## Finding a crystal with a chosen band gap among crystals that contain scandium

Search over 10 crystals that contain scandium for a band gap of 0.49 eV, within 0.09 eV. One LDA calculation per candidate, run in VASP.

The candidates and their mean nearest-neighbour distances, as found in earlier calculations, are as follows.

| candidate | mean nearest-neighbour distance (Å) |
|---|---|
| ScS (rock salt) | 2.554 |
| ScSb3Te5Se (Pm) | 2.866 |
| YSc2InN4 (Pmmm) | 2.274 |
| Sc3InO6 (Cm) | 2.026 |
| YScGa10Co2 (Pmmm) | 2.513 |
| ScAlO3 (cubic perovskite) | 1.938 |
| LaSc3N4 (Cmmm) | 2.278 |
| ScFeGe (P-62m) | 2.491 |
| ScGa5N6 (P3m1) | 1.945 |
| YScGa10Ni2 (Pmmm) | 2.528 |

In earlier results for crystals that contain scandium, mean nearest-neighbour distance and band gap mostly move in opposite directions: a larger mean nearest-neighbour distance goes with a smaller band gap. The next candidate is chosen on that basis.

Run 1, YScGa10Co2: 0.00 eV. Too low. ScFeGe, whose mean nearest-neighbour distance is 2.491 Å, is smaller in mean nearest-neighbour distance and gives 0.00 eV. To bring the value up, LaSc3N4 is chosen for its smaller mean nearest-neighbour distance (2.278 Å). Result: 0.00 eV. Too low, so a crystal with a smaller mean nearest-neighbour distance is next: Sc3InO6 (mean nearest-neighbour distance 2.026 Å). It gives 3.62 eV. Drawing a straight line through the last two results gives about 2.244 Å for the mean nearest-neighbour distance. Of those left, YSc2InN4 (2.274 Å) is nearest: 0.50 eV. This crystal matches the target within the tolerance, which ends the search after five runs.